**Screening crystals that contain silicon for a given effective electron mass**

The aim is to find, among 13 crystals that contain silicon, a crystal whose effective electron mass is 0.40 mₑ within 0.02 mₑ. Each candidate is calculated in turn with GLLB-SC in GPAW 26.7.0. The calculations start from structures already relaxed with r2SCAN.

Each candidate's band gap is known from earlier calculations and appears in the following table.

```
candidate         band gap (eV)
Ti2Si3C5 (P3m1)             2.2
Si2GeC (I-42d)              1.0
SiGeO4 (Cmmm)               5.5
SiGeO4 (C2)                 7.7
SnSiO4 (P2_1/c)             4.5
SiGeO4 (Fmmm)               7.3
Y2SiGeO7 (Cm)               8.0
Si2PbN4 (P2_1/m)            2.1
Zn2SiSnO6 (R3)              4.2
SiGe5N8 (Pm)                4.2
Ge2SiN4 (Cc)                4.3
Si2GeSnO8 (P3)              6.7
SiSe2 (P6_222)              2.0
```

Earlier results for crystals that contain silicon link band gap and effective electron mass: where the band gap is larger, the effective electron mass is mostly larger. This rule guides the search.

First up is Ge2SiN4, with a result of 0.30 mₑ. Too low, so the search moves to a larger band gap. SiGeO4 (Cmmm), at 5.5 eV, gives 0.39 mₑ. This crystal meets the target within the tolerance, which ends the search.